## Finding a chosen minimum direct gap among crystals of space group P6_3/mmc

Using CP2K 2026.2 with PBE+D3, candidates among 11 crystals of space group P6_3/mmc are calculated one by one until one has a minimum direct gap of 2.41 eV, within 0.09 eV. The table below gives the mean nearest-neighbour distance of the candidates as found in earlier calculations.

| candidate | mean nearest-neighbour distance (Å) |
|---|---|
| SrO | 2.4712 |
| LiCuS | 2.4106 |
| AlAgO2 | 1.9746 |
| NaS | 2.5343 |
| GaInO3 | 2.0140 |
| InTe | 2.8360 |
| K3Sb | 3.5379 |
| GaAgO2 | 2.0426 |
| LaAgO2 | 2.1622 |
| GaTe | 2.5712 |
| AgBiO2 | 2.1707 |

For crystals of space group P6_3/mmc, earlier results link a larger mean nearest-neighbour distance with a smaller minimum direct gap in most cases. Candidates are picked with this in mind. The first calculation, for NaS, gives 1.21 eV. The result lies below the target. The next candidate therefore has a smaller mean nearest-neighbour distance: AlAgO2, at 1.9746 Å, which gives 2.41 eV. Close enough to 2.41 eV, so this crystal is the answer. Stopped after two runs.